You wanted to know what strain along [111] under uniaxial stress brings the volume per atom of WO3 (ReO3 type) to 14.070 Å³, give or take 0.010 Å³. I ran PBE calculations in ABINIT to find out. The calculations can only be run at -3, -1.5, 0, +1.5 and +3 %.

A first calculation at 0 % came out at 13.965 Å³. So far the value had come out too low. As stretching a crystal usually gives it more volume, the sensible next step was +1.5 %, and that run gave 14.021 Å³.

Going by a straight line through the two most recent runs, the target should lie near +2.8 %. I used the nearest available setting, +3 %, which gave 14.077 Å³. That falls within the tolerance, so no further runs were needed.